Setting the lattice parameter a of LiNbO3 (R3c) by variation of pressure

Using PBEsol in VASP, runs on LiNbO3 (R3c) are made at several values of pressure until the lattice parameter a comes to 5.110 Å, within 0.004 Å. Only the settings 0, 1.5, 3 and 6 GPa were available for the calculations.

Starting at 0 GPa, the calculation yielded 5.133 Å.

Given that pressure usually shortens the lattice parameters, a value that is too high indicates on which side the next setting should lie. Accordingly, 1.5 GPa was chosen and gave 5.109 Å.

This result falls within the accepted tolerance around the target of 5.110 Å. No further setting was tested.